Here I try to find, out of 10 films that contain magnesium, one whose work function is 4.14 eV within 0.04 eV. Each candidate is calculated separately with PBE in VASP. The mean nearest-neighbour distance of each candidate is known from earlier calculations and is listed below.

\begin{tabular}{lrrr}
\hline
candidate & crystal structure & film & mean nearest-neighbour distance (Å) \\
\hline
Mg3Mn3Ir2(0001) & – & 8 Å, Mg at the surface & 2.46 \\
MgNiO2(11-20) & R-3m & 7.5 Å & 2.03 \\
YMgTl(10-10) & P-62m & 6.5 Å & 2.99 \\
CaLaMg2(11-20) & – & 7 Å, La at the surface & 3.35 \\
Li2Mg2Sc(110) & – & 9 Å, Sc at the surface & 2.95 \\
MgAlAg2(110) & Heusler & 6.9 Å & 2.80 \\
Li2MgCd(110) & Heusler & 11.8 Å & 2.86 \\
Mg5Au(10-10) & R32 & 7.7 Å & 2.79 \\
MgPb(110) & P4/mmm & 10.4 Å & 3.23 \\
Mg2SiSnN4(100) & I-4 & 11.8 Å & 1.88 \\
\hline
\end{tabular}

In earlier results for films that contain magnesium, the work function mostly falls as the mean nearest-neighbour distance rises, so a larger mean nearest-neighbour distance points to a smaller work function. I picked candidates on that basis.

1. Li2Mg2Sc(110) comes first, and its work function is 3.31 eV.
2. To bring the value up, I pick Mg3Mn3Ir2(0001), with a smaller mean nearest-neighbour distance (2.46 Å), and get 4.15 eV.

It matches the target of 4.14 eV, so the search ends with this crystal.